The aim is to set the pressure so that Au3PtSn2Bi2 (P3m1) reaches a lattice parameter a of 4.432 Å, to within 0.004 Å. Calculations with PBE in VASP 6.6.1 are used for this. Only a fixed set of settings is allowed: 0, 0.5, 1 and 2 GPa.

We start at 0.5 GPa. The result is 4.454 Å.

The result so far is too high. Physics gives a guide here: pressure usually shortens the lattice parameters. Following it, we choose 1 GPa and obtain 4.444 Å.

A linear estimate from the last two points puts the target near 1.60 GPa. We run at 2 GPa, the closest setting on offer, and get 4.425 Å.

The search ends without a match. Results for the neighbouring settings 1 GPa and 2 GPa bracket 4.432 Å, but neither is close enough. We keep 2 GPa, which gives 4.425 Å. A straight line between them meets the target near 1.63 GPa.